Which of 11 crystals of space group Pm has a minimum direct gap of 0.853 eV within 0.050 eV is determined by LDA calculations in CP2K, one candidate at a time. The table lists the known mean atomic mass of every candidate.

| candidate | mean atomic mass (u) |
|---|---|
| Ge2SiN4 | 33 |
| Al8Se7S | 50 |
| B2SbAs | 55 |
| Al2Ga2SbP3 | 51 |
| CdGeH2O4 | 31 |
| Sc2GaInN4 | 41 |
| Al2InBAs4 | 60 |
| CdHg3O4 | 97 |
| Si6GeSn | 45 |
| Al8As3P5 | 37 |
| Si3Ge | 39 |

Earlier results for crystals of space group Pm show that those with a higher mean atomic mass mostly have a smaller minimum direct gap, which guides the choice.

The search begins with Sc2GaInN4, at 1.788 eV. Too high, so we move to a higher mean atomic mass: Al2InBAs4, with 60 u, gives 0.551 eV. A linear estimate from the last two results gives a mean atomic mass of about 55 u. The closest remaining candidate, B2SbAs at 55 u, yields 0.860 eV. With the target of 0.853 eV met within tolerance, this crystal ends the search. In total, three runs were made.